# Locating a target volume per atom among crystals of space group P6/mmm

The search concerns 11 crystals of space group P6/mmm, of which one with a volume per atom of 13.150 Å³ (within 0.300 Å³) is wanted. Each volume per atom is calculated separately with MACE-MPA-0 in MACE.

For every candidate, the mean atomic mass is already available, as listed below.

| candidate | mean atomic mass (u) |
|---|---|
| BaSrPt10 | 181 |
| BaPt5 | 185 |
| CaPt5 | 169 |
| In2Ni3Ag | 86 |
| GdAg3Si2 | 90 |
| FeSi | 42 |
| SrPt5 | 177 |
| In2Ni3Sn | 87 |
| CaZrNi6Si4 | 50 |
| ScCo5 | 57 |
| Cs2Zn3SeN2 | 71 |

The choice is guided by earlier results for crystals of space group P6/mmm, in which those with a higher mean atomic mass mostly have a larger volume per atom.

CaPt5 is calculated first and yields 18.641 Å³. As the value is too high, GdAg3Si2 is calculated next, its mean atomic mass being lower at 90 u. The result is 19.364 Å³. For GdAg3Si2, the value departs from the target against expectation. Evidently more than the mean atomic mass matters, and further candidates are calculated. As the value is too high, CaZrNi6Si4 is calculated next, its mean atomic mass being lower at 50 u. The result is 13.616 Å³. The last two results, joined by a straight line, suggest a mean atomic mass of about 47 u. Among those left, FeSi (42 u) is closest, and it gives 13.153 Å³. The target is met by this crystal, so no further candidates are examined.